Crystals of space group Cm: search by maximum atomic spin moment

Which of the 8 crystals of space group Cm has a maximum atomic spin moment of 1.635 μB, to within 0.080 μB? Calculations with PBE in SIESTA 5.4.2 answer this, taking one candidate at a time. Structures: relaxed with PBEsol prior to these calculations. Known density of states near the Fermi level of the candidates (earlier calculations):

```
candidate  DOS within 0.2 eV of the Fermi level (states/eV per atom)
VMnAg5                                                         0.752
LaTi2RuO6                                                      0.229
CoRu                                                           1.259
CdCo4O5                                                        0.905
Fe2Ni2Pt                                                       0.864
CoNiPt2                                                        1.141
CrW2MoN4                                                       0.564
CdCu4O5                                                        0.960
```

Among crystals of space group Cm, a higher density of states near the Fermi level has in earlier results mostly gone with a smaller maximum atomic spin moment. The choice of candidates follows this rule.

Starting with LaTi2RuO6, the calculated maximum atomic spin moment is 2.635 μB. Too high. Next: CrW2MoN4, with a higher density of states near the Fermi level (0.564 states/eV per atom). Result: 1.592 μB. With this result the crystal matches the target of 1.635 μB within the tolerance, and the search stops.